On the choice of biaxial strain in the (0001) plane that gives B6PN5 (R3) a desired volume per atom

The question here is at which biaxial strain in the (0001) plane the volume per atom of B6PN5 (R3) reaches 6.52 Å³, within 0.02 Å³, and calculations with PBEsol in Quantum ESPRESSO are used to answer it. The search is confined to the settings -3.6, -2.4, -1.2 and 0 %, since these are the only ones at which a run can be made.

We begin at 0 %, where the calculation gives 6.80 Å³. It is known that stretching a crystal usually gives it more volume. With the current value too high, this fixes the side on which the search must continue, and the run with -2.4 % returned 6.51 Å³. The result falls within the tolerance of the target, and the search is complete after two runs. Interpolating between the runs, one would reach exactly 6.52 Å³ at about -2.32 %.